The task is to identify, from 9 films that contain antimony, a crystal whose ionisation energy equals 5.47 eV within 0.01 eV. I proceed candidate by candidate, calculating the ionisation energy with LDA in CP2K. The atomic positions and cell shapes are those obtained by an earlier relaxation with PBEsol.

For each candidate I already have the band gap from previous calculations, which the following table lists.

| candidate | crystal structure | film | band gap (eV) |
|---|---|---|---|
| GaInSbP(11-20) | P3m1 | 4.2 Å | 1.56 |
| GaAlSb2(11-20) | R3m | 8.7 Å | 0.63 |
| Al4InSb5(11-20) | R3m | 8.8 Å | 0.72 |
| Al3In2Sb5(11-20) | R3m | 8.9 Å | 0.75 |
| Al2Ga2InSb5(11-20) | R3m | 8.8 Å | 0.66 |
| AlIn2Sb2P(11-20) | P3m1 | 8.7 Å | 0.86 |
| GaBSbN(11-20) | R3m | 3.5 Å | 1.45 |
| AlInSbAs(11-20) | R3m | 3.9 Å | 0.95 |
| CaAgSb(010) | Pnma | 4.6 Å | 0.48 |

For films that contain antimony, previous results indicate that the ionisation energy is mostly higher when the band gap is larger. This tells me which candidate to take next.

The first candidate is AlIn2Sb2P(11-20), with an ionisation energy of 5.01 eV. The result is below the target. Moving to a larger band gap, I took GaBSbN(11-20), at 1.45 eV, which gives 5.06 eV. Too low. The next choice is therefore GaInSbP(11-20), with a larger band gap of 1.56 eV. Its result is 5.47 eV. The search is over: this is the crystal that meets the target of 5.47 eV.